Using the unnamed code with PBEsol, I determine at which strain along [11-20] under uniaxial stress the minimum optical phonon frequency of Si3N4 (P6_3/m) is 165 cm⁻¹, to within 1 cm⁻¹. The protocol allows runs at -2.25, -1.5, -0.75 and 0 % and at no other settings.

I start at -0.75 %. The result is 171 cm⁻¹. Too high so far. Since a single point does not tell me the direction, I run at 0 % as well and obtain 174 cm⁻¹. I estimate the target at about -2.25 % with a straight line through the previous two runs. Running at -2.25 %, the nearest setting, I obtain 165 cm⁻¹. The result lies within the tolerance. I end the search after three runs.